# Selection of a crystal by minimum optical phonon frequency from crystals that contain gallium

The question is which of 11 crystals that contain gallium has a minimum optical phonon frequency of 101.5 cm⁻¹, within 2.0 cm⁻¹. The minimum optical phonon frequency is calculated with PBEsol in VASP, one candidate at a time.

The table below lists the candidates together with their volume per atom, taken from earlier calculations.

```
candidate,structure,volume per atom (Å³)
YGa2InN4,P2/m,11.406
AlGa2SbP2,Cm,22.748
AlGa3InAs5,Imm2,23.787
AlGa2P3,Imm2,20.221
Al2Ga,CdI2 type,16.511
Al3GaSb4,Pm,29.126
BaMgGa3,I-4m2,22.999
Sc2AlGaN4,P3m1,12.527
AlGa4As4P,I-4m2,22.209
Ga3AsP2,Imm2,20.893
GaAlN2,P4/mmm,8.874
```

For crystals that contain gallium, earlier calculations indicate that the minimum optical phonon frequency is mostly lower where the volume per atom is larger. The search made use of this.

1. The search begins with Al3GaSb4, which gives 42.2 cm⁻¹.
2. As the value is below the target, AlGa4As4P is chosen next for its smaller volume per atom of 22.209 Å³, and it gives 60.7 cm⁻¹.
3. The result lies below the target, and the search moves to a smaller volume per atom. For Al2Ga (16.511 Å³) the calculation yields 71.8 cm⁻¹.
4. This is too low, so a crystal with a smaller volume per atom is taken next: Sc2AlGaN4, with a volume per atom of 12.527 Å³. It gives 101.8 cm⁻¹.

Its result meets the target of 101.5 cm⁻¹ within the tolerance, which identifies it as the crystal sought.